### Selecting among crystals of two elements by density

Among 10 crystals of two elements, the one with a density of 17.361 g/cm³, within 0.200 g/cm³, was sought by calculating one candidate after another with RPBE in ABINIT.

For every candidate, the table below gives the mean atomic mass, which was known beforehand.

| candidate | structure | mean atomic mass (u) |
|---|---|---|
| NbN | NiAs type | 53.46 |
| BaO | rock salt | 76.66 |
| ZrIr3 | Cu3Au type | 166.97 |
| TiAl | WC type | 37.42 |
| AlP | zinc blende | 28.98 |
| HfB12 | Fm-3m | 23.71 |
| Si3P4 | P6_3/m | 29.74 |
| BaTe | rock salt | 132.47 |
| NiSe | NiAs type | 68.83 |
| YbTe | rock salt | 150.32 |

Since earlier results for crystals of two elements mostly pair a higher mean atomic mass with a higher density, candidates were chosen with this in mind.

The first calculation, for Si3P4, gives a density of 2.236 g/cm³. The value is too low, which points to a crystal with a higher mean atomic mass, and ZrIr3, whose mean atomic mass is 166.97 u, yields 17.412 g/cm³. The value is close enough to 17.361 g/cm³ to identify this crystal as the one sought, after two runs.